Among 12 crystals that contain hafnium, one with a density of 6.197 g/cm³, within 0.400 g/cm³, was searched for by calculating candidates one by one with PBEsol in Quantum ESPRESSO.

Known values of the mean atomic mass for all candidates are given in the following table.

| candidate | structure | mean atomic mass (u) |
|---|---|---|
| HfGeS | P4/nmm | 94.39 |
| HfSiC2 | Pmm2 | 57.65 |
| HfTiO | P2/c | 80.79 |
| La2HfCoO6 | P4/mmm | 61.12 |
| Hf4Ti4CN7 | Amm2 | 63.47 |
| HfAu2 | I4/mmm | 190.81 |
| Zr3HfO8 | P-4m2 | 48.35 |
| HfAgSn | half-Heusler | 135.02 |
| HfSi3Ge2N8 | Cm | 37.15 |
| Zr3HfO8 | Pmm2 | 48.35 |
| HfPt | Cmcm | 186.79 |
| Zr4HfN5 | R-3m | 61.34 |

For crystals that contain hafnium, earlier results indicate that the density is mostly higher where the mean atomic mass is higher. This served as a guide in the search.

We began with HfPt, whose density comes out as 17.025 g/cm³. With the value above the target, we turned to Zr3HfO8 (P-4m2), whose mean atomic mass is lower at 48.35 u, giving 7.270 g/cm³. Next, HfSi3Ge2N8 was chosen for its lower mean atomic mass of 37.15 u, since the previous value was too high. It yields 6.336 g/cm³. Since its value matches the target of 6.197 g/cm³ within the tolerance, this crystal is the one that was looked for.